Search among crystals that contain barium for a specified effective electron mass

The question is which of 9 crystals that contain barium has an effective electron mass of 0.24 mₑ, within 0.01 mₑ. Candidates were calculated one after another with LDA using FLEUR MaX-R8.1. The geometries were taken from an earlier relaxation with PBEsol.

The candidates are listed below together with their minimum direct gap, as determined in earlier calculations.

```json
[
  {"candidate": "BaIF (P4/nmm)", "minimum direct gap (eV)": 3.700},
  {"candidate": "BaLiBi (P6_3/mmc)", "minimum direct gap (eV)": 0.583},
  {"candidate": "Ba2IN (R-3m)", "minimum direct gap (eV)": 0.973},
  {"candidate": "BaSe (rock salt)", "minimum direct gap (eV)": 1.985},
  {"candidate": "BaLiBi (P-6m2)", "minimum direct gap (eV)": 0.319},
  {"candidate": "BaCdAsF (P4/nmm)", "minimum direct gap (eV)": 0.835},
  {"candidate": "BaSnTe2 (R-3m)", "minimum direct gap (eV)": 1.212},
  {"candidate": "BaCl2 (Pnma)", "minimum direct gap (eV)": 4.752},
  {"candidate": "BaNa2S2 (P-3m1)", "minimum direct gap (eV)": 2.816}
]
```

For crystals that contain barium, earlier results indicate that the effective electron mass is mostly larger where the minimum direct gap is larger. This was taken into account when the candidates were chosen.

The search was begun with BaNa2S2, for which 0.28 mₑ was obtained. A crystal with a smaller minimum direct gap was needed after this high value, and BaSe, at 1.985 eV, was calculated, giving 0.39 mₑ. Against the rule of thumb, BaSe led away from the target. The minimum direct gap is thus not the sole factor, and further candidates were considered. As the value exceeded the target, BaCdAsF, whose minimum direct gap is smaller at 0.835 eV, was calculated next and gave 0.24 mₑ. With this, the sought crystal was found after three runs in total.